**Searching crystals that contain carbon for a wanted shear modulus**

This search covers 12 crystals that contain carbon. The target is a shear modulus of 44.8 GPa, within 5.0 GPa. We run MACE-MPA-0 in MACE for one candidate at a time.

The table below shows the formation energy for each candidate. These values come from earlier calculations.

| candidate | formation energy (eV/atom) |
|---|---|
| Ta3Nb4VC4 (P3m1) | −0.555 |
| TaNb2MoC3 (R3m) | −0.481 |
| TiNb2MoC2 (Cm) | −0.477 |
| TaNb2C3 (Cmmm) | −0.579 |
| Ti2CO (R-3m) | −1.879 |
| Zr2Hf4P5C (Cm) | −1.218 |
| HfWGeC (R3m) | −0.387 |
| HfSi3Ge2C2 (Cm) | 0.042 |
| Ti2NbSiC4 (P3m1) | −0.070 |
| Si4SnC (Cm) | 0.335 |
| ZrHf4C2N3 (Imm2) | −1.531 |
| TaNb5C6 (P-6) | −0.087 |

We use a trend from earlier results. In crystals that contain carbon, a higher formation energy usually comes with a lower shear modulus.

We start with TaNb5C6. Its shear modulus comes out as 80.1 GPa. The value is above the target. So the next crystal should have a higher formation energy. Si4SnC has 0.335 eV/atom, and it gives 25.3 GPa. From the last two points, a straight line suggests a formation energy near 0.185 eV/atom. We take HfSi3Ge2C2, which has 0.042 eV/atom. The result is 42.7 GPa. The search ends here, after three runs. This is the crystal we looked for.